The question addressed here is the strain along [0001] under uniaxial stress needed for the mean nearest-neighbour distance of Te (P3_121) to reach 2.8358 Å within 0.0009 Å. It is answered by TPSSh calculations run in VASP 6.6.1. Calculations are available only at -1.2, 0, +1.2 and +2.4 %.

At 0 %, the starting point, the value is 2.8305 Å. It is known that stretching a crystal usually moves its atoms apart. Given a result that is too low, the search continued with +1.2 %, which gave 2.8363 Å. The value falls within the tolerance, which ends the search after two runs. By interpolation between the runs, the setting for exactly 2.8358 Å is about +1.10 %.